This run series determines the strain along [010] under uniaxial stress at which the volume per atom of AlGaSbP (Pmm2) reaches 24.284 Å³, within 0.020 Å³. Each run is a PBE+D3(BJ) calculation in ABINIT. Only the settings -3.6, -2.4, -1.2 and 0 % are available for runs.

A first calculation is made at -3.6 %. It returns 23.824 Å³.

The current value is too low. It is known that stretching a crystal usually gives it more volume. The search therefore moves to -2.4 %, which gives 23.980 Å³.

Fitting a straight line to the last two runs gives an estimate of -0.1 %. The run is made at 0 %, the nearest available setting. The result is 24.284 Å³.

This value lies within the tolerance. The search is complete after three runs.